Here it is shown how one of 13 crystals of the NiAs type can be found with a minimum optical phonon frequency within 5.0 cm⁻¹ of 171.3 cm⁻¹. Each calculation is made with MACE-MPA-0 in MACE and covers a single candidate.

The volume per atom of each candidate is known from earlier calculations and is listed in the following table.

```
candidate  volume per atom (Å³)
PtBi                      23.63
SmGd                      33.15
NbS                       15.73
FeAs                      14.26
ZrS                       17.72
RhB                       10.25
PtSb                      21.47
ScTe                      25.60
CoTe                      17.68
NbCu                      16.85
TiS                       14.84
CoRu                      12.52
NiBi                      19.94
```

Among crystals of the NiAs type, a larger volume per atom has mostly been found together with a lower minimum optical phonon frequency in earlier results. The search is guided by this rule.

A value of 49.3 cm⁻¹ is obtained for PtSb, the first candidate. The value is too low. The next candidate is therefore RhB, whose volume per atom of 10.25 Å³ is smaller, and 170.1 cm⁻¹ is found for it. This result lies within the tolerance, and the search among the crystals is stopped here after two runs.